The thickness of a hydrogen-capped film with (111) faces at which the band gap of Si (diamond) reaches 0.984 eV, within 0.010 eV, is determined from calculations with RPBE in SIESTA. Runs are possible at 9.5, 12.6, 15.8 and 18.9 Å only, and no other settings were considered.

Starting at 9.5 Å, the calculation yields 1.274 eV. A value that was too high was obtained at the extreme setting used first, so that only one side of the range was left to be searched. The calculation with 15.8 Å gave 1.044 eV. Although the last step was in the correct direction, it was too small. A run at 18.9 Å, further along, yields 0.983 eV. This result meets the target within the tolerance. The search was accordingly concluded, three runs having been made in all.